### Worked example: which of the crystals of four elements has the wanted mean nearest-neighbour distance

The task is to find, among 13 crystals of four elements, a crystal with a mean nearest-neighbour distance of 1.261 Å, within 0.030 Å. The mean nearest-neighbour distance is computed for one candidate after another, using PET-MAD-S 1.6+D3(BJ) in UPET. For all candidates, the mean atomic mass is known in advance. The values are as follows.

| candidate | mean atomic mass (u) |
|---|---|
| Al6Sb2As3P (Pmm2) | 55.1 |
| TiMoN2F4 (Amm2) | 31.0 |
| GaInAg2S4 (I-42m) | 66.1 |
| Al3Ga2InN6 (P3m1) | 34.9 |
| WMoTe2S2 (P3m1) | 99.9 |
| ZnCdSeS (R3m) | 72.2 |
| InBAsN (P-6m2) | 53.6 |
| GaInHgTe4 (I-4) | 127.9 |
| La2CdNiO6 (R-3) | 54.5 |
| H2C11OF4 (P-1) | 12.6 |
| YSc2GaN4 (P2/m) | 38.1 |
| Cd10TeSe8S (C222) | 95.8 |
| HfSiSn2O8 (Cmmm) | 47.7 |

Earlier results give us a guide for crystals of four elements. The mean atomic mass and the mean nearest-neighbour distance mostly rise together in them. So a higher mean atomic mass points to a larger mean nearest-neighbour distance. First we take GaInAg2S4. Its mean nearest-neighbour distance is 2.371 Å. That value is too high. A lower mean atomic mass should help, so we try H2C11OF4 (12.6 u). The result is 1.277 Å. This lies within the tolerance. The search therefore stops at this crystal.